Goal: an ionisation energy of 6.23 eV, within 0.04 eV, among 11 sheets that contain hafnium. One candidate per run, calculated with PBEsol in GPAW. Before these calculations, each structure was relaxed with PBE+D3(BJ).

From earlier calculations, the candidates have the following values of band gap:

| candidate | form | band gap (eV) |
|---|---|---|
| HfSeS | parallel, S over S | 0.50 |
| HfPtS4 | 3 layers | 0.74 |
| Hf3Se2S4 | single layer | 0.75 |
| Zr2HfSe6 | single layer | 0.35 |
| Hf2Se3S | 2 layers | 0.33 |
| HfSnS4 | 2 layers | 0.23 |
| LiHf2CuSe5 | single layer | 0.31 |
| HfS2 | 5 layers | 0.91 |
| ZrHf2Se6 | 3 layers | 0.16 |
| HfS3 | 2 layers | 0.91 |
| ZrHfS4 | 2 layers | 0.93 |

Within sheets that contain hafnium, candidates with a larger band gap have mostly shown a higher ionisation energy in earlier results, which directs the selection.

The first candidate is HfSeS, with an ionisation energy of 5.72 eV.

Too low. A candidate with a larger band gap is next, Hf3Se2S4 (0.75 eV), which gives 5.89 eV.

Next, with a larger band gap: ZrHfS4 (0.93 eV), giving 6.34 eV.

The result lies above the target, so the search moves to a smaller band gap. HfS2, at 0.91 eV, gives 6.24 eV.

The crystal therefore meets the target 6.23 eV, which completes the search.